This memo records a search for the biaxial strain in the (001) plane at which Ti3Ir2W3 (Pmm2) reaches a strain normal to the plane of 1.900 %, give or take 0.200 %. All runs use MACE-MPA-0 in MACE 0.3.16. The settings open to me are -2.4, -1.2, +1.2 and +2.4 %. Nothing in between can be run.

The first run, at +1.2 %, gives −1.123 %.

The value so far is too low. Since a crystal that is stretched in a plane usually gets thinner across it, I moved to −2.4 %, which gave 2.460 %.

The results at −2.4 % and +1.2 % lie on either side of the target, so the next setting is −1.2 %. It yields 1.212 %.

I have to report that none of the settings fits. −2.4 % and −1.2 % are neighbours and bracket 1.900 %, but both are outside tolerance. Of the two, −2.4 % is closer at 2.460 %. A linear estimate between them gives about −1.9 %.

All runs from the steps above appear below in chronological order.

| strain (%) | normal strain (%) |
|---|---|
| 1.2 | −1.123 |
| −2.4 | 2.460 |
| −1.2 | 1.212 |